Here the aim is to find, among 9 crystals of space group I-42d, one with a band gap of 4.88 eV, within 0.10 eV. The calculations use vdW-DF-cx in SIESTA and cover one candidate at a time. The geometry of each crystal was relaxed beforehand, using PBEsol.

For each candidate, the known mean atomic mass is listed below.

| candidate | mean atomic mass (u) |
|---|---|
| BeSnO2 | 39.9 |
| TlAgSe2 | 117.5 |
| BeCuO2 | 26.1 |
| ZnBeO2 | 26.6 |
| GaAlSb2 | 85.1 |
| CaBeO2 | 20.3 |
| GaAlP2 | 39.7 |
| GaAlN2 | 31.2 |
| GaAlAs2 | 61.6 |

Earlier work on crystals of space group I-42d gives a rule. A higher mean atomic mass mostly means a smaller band gap. The search follows this rule.

1. GaAlAs2 is the first candidate. Its band gap is 1.32 eV.
2. This lies below the target. A crystal with a lower mean atomic mass is tried next: CaBeO2, at 20.3 u. The result is 4.91 eV.

The value is close enough to 4.88 eV. This crystal is therefore the answer.